## Search among point defects in crystals that contain silicon for a target maximum gap near the Fermi level

This report tracks a search among 11 point defects in crystals that contain silicon for a maximum gap near the Fermi level of 0.408 eV within 0.100 eV, using r2SCAN in the unnamed plane-wave code, one candidate per run. Earlier calculations give the following distance to the site's neighbours for the candidates:

```
candidate    crystal structure                      defect  mean distance to neighbours (Å)
Mg2SiO4                  P-3m1  Ga-doped, cell of 42 atoms                            1.848
Si2N2O                  Cmc2_1  Au-doped, cell of 40 atoms                            2.047
SiSn6O8                  F-43m                    8.33% Bi                            2.170
Si5GeN8                     Pm                      20% Ga                            1.858
Ca3SiO                    Imma   S-doped, cell of 30 atoms                            2.596
SiN2                      Pa-3  Se-doped, cell of 48 atoms                            2.070
ZnGa2SiAs4               I-42m  In-doped, cell of 40 atoms                            2.598
ZnCu2SiS4               Pmn2_1  In-doped, cell of 32 atoms                            2.642
SiGe3                     C2/m  Sn-doped, cell of 48 atoms                            2.580
Si3Ge5Sn2                 Imm2  Al-doped, cell of 30 atoms                            2.469
CuAgHgSiSe4                I-4  Cd-doped, cell of 32 atoms                            2.695
```

For point defects in crystals that contain silicon, earlier results link a larger distance to the site's neighbours mostly to a smaller maximum gap near the Fermi level. The next candidate is chosen accordingly.

We start with Si5GeN8 with 20% Ga. Its maximum gap near the Fermi level comes out as 3.769 eV. The result is above the target, so the next candidate has a larger distance to the site's neighbours. Al-doped Si3Ge5Sn2, at 2.469 Å, gives 0.405 eV. This crystal is therefore the one looked for. Search complete after two runs.